Which of 11 magnesium vacancies has a defect formation energy of 5.226 eV, within 0.300 eV? Defect formation energy is calculated for one candidate at a time with r2SCAN in VASP.

For each candidate, the outward shift of the neighbours from earlier calculations is listed below.

```
candidate,crystal structure,defect,mean outward shift of neighbours (Å)
LiMg14Zr,Amm2,"Mg vacancy (site 2 of 7), cell of 31 atoms",-0.023
Mg3CdF8,P2/m,"Mg vacancy (site 2 of 2), cell of 23 atoms",0.180
MgHgTe2,R3m,"Mg vacancy, cell of 27 atoms",-0.203
MgZn2Se3,P3m1,"Mg vacancy, cell of 23 atoms",-0.102
MgO,rock salt,"Mg vacancy, cell of 53 atoms",0.106
LaMgNi4,F-43m,"Mg vacancy, cell of 23 atoms",0.018
MgTi2O4,spinel,"Mg vacancy, cell of 27 atoms",0.117
Mg2Al3GaO8,Cm,"Mg vacancy (site 2 of 2), cell of 27 atoms",0.150
Mg4ZnCdO6,Cm,"Mg vacancy (site 1 of 4), cell of 35 atoms",0.264
Mg2SiGeO6,Cm,"Mg vacancy (6-fold site), cell of 29 atoms",0.185
Mg2TeSe,Pmn2_1,"Mg vacancy (next to 1 Se and 3 Te), cell of 31 atoms",-0.308
```

Earlier results for magnesium vacancies show that those with a larger outward shift of the neighbours mostly have a higher defect formation energy. This guides the choice of candidates.

1. First calculated: the Mg vacancy in Mg2TeSe, with a defect formation energy of 4.369 eV.
2. The result falls short of the target. The next choice, the Mg vacancy in MgZn2Se3, has a larger outward shift of the neighbours of -0.102 Å and gives 5.155 eV.

This crystal fits the search, which ends after two runs.